**On the biaxial strain in the (001) plane required for a chosen volume per atom in GeSnO2 (P4/nmm)**

The aim is to find the biaxial strain in the (001) plane that brings the volume per atom of GeSnO2 (P4/nmm) to 16.38 Å³ with a tolerance of 0.03 Å³. Calculations are carried out at the rev-vdW-DF2 level in Quantum ESPRESSO 7.5. The search is restricted to the discrete settings -0.8, 0, +0.8 and +1.6 %.

Starting at 0 %, we obtain 16.05 Å³.

The result to date is too low. It is established that stretching a crystal usually gives it more volume, so the search continues with +1.6 %, for which a value of 16.39 Å³ is obtained. Agreement with 16.38 Å³ is thus achieved within the tolerance, concluding the search after two runs.